**Picking a crystal by minimum direct gap from among crystals that contain nitrogen**

Among 8 crystals that contain nitrogen, we are looking for one with a minimum direct gap of 2.91 eV, within 0.08 eV. We compute the minimum direct gap for one crystal after another, using TPSS in VASP 6.6.1.

From earlier calculations, we already know the volume per atom of each candidate:

```
candidate         volume per atom (Å³)
YScInN3 (P3m1)                    13.0
Al2GaN3 (P3m1)                    10.9
Sc2InN3 (P-3m1)                   11.9
AlN (NiAs type)                    8.6
Hf2CN4 (P-3m1)                    12.3
Sr2ZnN2 (I4/mmm)                  19.2
SrZnNF (P4/nmm)                   14.4
BaTaNO2 (P4/mmm)                  13.9
```

Among crystals that contain nitrogen, earlier results show that a larger volume per atom mostly comes with a smaller minimum direct gap. This guides which candidate we try next.

Our first choice is Sr2ZnN2, and we get 0.75 eV. With the value below the target, SrZnNF is tried next for its smaller volume per atom of 14.4 Å³. The result is 1.30 eV. This is below the target. The next crystal is Al2GaN3, whose volume per atom of 10.9 Å³ is smaller. It gives 2.86 eV. That matches the target of 2.91 eV, and we can stop after three runs.